To find the share of Co replaced by Ni for which the lattice parameter c of ZrCo6Si6 (P6/mmm) is 7.6025 Å (within 0.0050 Å), I ran a series of MACE-MPA-0 calculations in MACE. Only 0, 16.7, 50, 83.3 and 100 % can be used as settings.

The first run, at 16.7 %, gives 7.5694 Å. Because the result is too low and a single point gives no direction, the next run was at 50 %. It yields 7.5998 Å. The value is within the tolerance, so the search was complete after two runs.